Runs with PBE in the unnamed code are used to find the pressure at which KTaO3 (cubic perovskite) has a volume per atom of 13.03 Å³, to within 0.03 Å³. Calculations are available only at the following settings: -2, -1, 0, 1.8, 4.2, 9, 18, 30 and 60 GPa.

The first setting tried is 60 GPa, and the value there is 10.63 Å³.

As the result to date is too low, and because pressure lowers the volume per atom, the search moves to 4.2 GPa. This gives 12.75 Å³.

Drawing a straight line through the last two results gives about -3.2 GPa for the target. The run is made at -2 GPa, the nearest available setting, and yields 13.16 Å³.

A linear estimate from the last two runs puts the target at about 0.0 GPa. The closest setting available is 0 GPa, and it gives 13.02 Å³.

The result agrees with the target of 13.03 Å³ within the tolerance, so the search stops here.